### Pressure and the lattice parameter c of Mg5Zn3S8 (R3m)

Calculations with PBE in VASP 6.6.1 show at which pressure the lattice parameter c of Mg5Zn3S8 (R3m) comes to 72.6541 Å, within 0.1000 Å. The calculations can be done at 0, 2.5, 5 and 10 GPa only.

First, a run at 0 GPa. It gives 73.3302 Å. A value that is too high calls for a change of setting. Since pressure usually shortens the lattice parameters, the change went toward 5 GPa. This gave 72.0498 Å. Drawing a straight line through the last two results gives about 2.6 GPa. The run at 2.5 GPa, the nearest setting, yields 72.6512 Å. The value falls within the tolerance. The search took three runs in all.